Which of 11 crystals of space group Fm-3m has an effective electron mass of 0.416 mₑ, within 0.030 mₑ? We answer this one candidate at a time. Each calculation uses GLLB-SC in GPAW 26.7.0. All structures had been relaxed with r2SCAN before this step.

The minimum direct gaps below are taken from earlier calculations, one per candidate.

```json
[
  {"candidate": "Sr2VInO6", "minimum direct gap (eV)": 3.229},
  {"candidate": "Sr2YSbO6", "minimum direct gap (eV)": 6.925},
  {"candidate": "K3Bi", "minimum direct gap (eV)": 1.856},
  {"candidate": "Cs2GeF6", "minimum direct gap (eV)": 11.161},
  {"candidate": "CsTlCl3", "minimum direct gap (eV)": 2.238},
  {"candidate": "CsTlF3", "minimum direct gap (eV)": 3.856},
  {"candidate": "Cs2KInI6", "minimum direct gap (eV)": 2.711},
  {"candidate": "CsTlBr3", "minimum direct gap (eV)": 1.391},
  {"candidate": "Ba2HfTiO6", "minimum direct gap (eV)": 4.692},
  {"candidate": "Cs2TeCl6", "minimum direct gap (eV)": 4.354},
  {"candidate": "Na3InF6", "minimum direct gap (eV)": 9.850}
]
```

For crystals of space group Fm-3m, minimum direct gaps and effective electron masses mostly rise together in earlier results. So a larger minimum direct gap points to a larger effective electron mass. The choice follows this rule.

The search begins with K3Bi. It gives 0.157 mₑ.

The value falls short of the target. We pick a larger minimum direct gap. Cs2KInI6 has 2.711 eV and yields 0.412 mₑ.

This matches the target of 0.416 mₑ. The crystal sought is found after two runs.